This search looks for the thickness of a film with (110) faces that gives CsCl (CsCl type) a band gap of 4.562 eV, to within 0.008 eV. Each run is an LDA calculation in VASP 6.6.1. The possible settings are 8.4, 11.2, 14 and 16.8 Å. Values between them were not calculated.

A first calculation at 16.8 Å yields 4.584 eV. A result that is too high at an extreme setting leaves settings on one side only. The search therefore continued with 11.2 Å. This run gave 4.537 eV. Since the target lies between the values at 11.2 Å and 16.8 Å, the next setting is 14 Å. It yields 4.559 eV. The result lies within the tolerance. No further runs were needed.